## Searching over strain along [11-20] under uniaxial stress for a target minimum direct gap in WSeS (P3m1)

The task is to find the strain along [11-20] under uniaxial stress at which WSeS (P3m1) has a minimum direct gap of 0.99 eV. A result within 0.01 eV counts. We use PBE in SIESTA 5.4.2. Before these calculations, each structure was relaxed with PBE+D3(BJ). Our choice is limited to -1.5, -0.75, 0, +0.75 and +1.5 %. Any other setting is outside what we can compute.

Our starting point is +0.75 %. There the value is 1.04 eV.
The value is above the target. With a single point we cannot yet see the direction. We try -0.75 %. The result is 1.13 eV.
Draw a straight line through the last two runs. It reaches the target at about +1.58 %. The nearest available setting is +1.5 %. It gives 1.00 eV.
That is within the tolerance, so the search ends.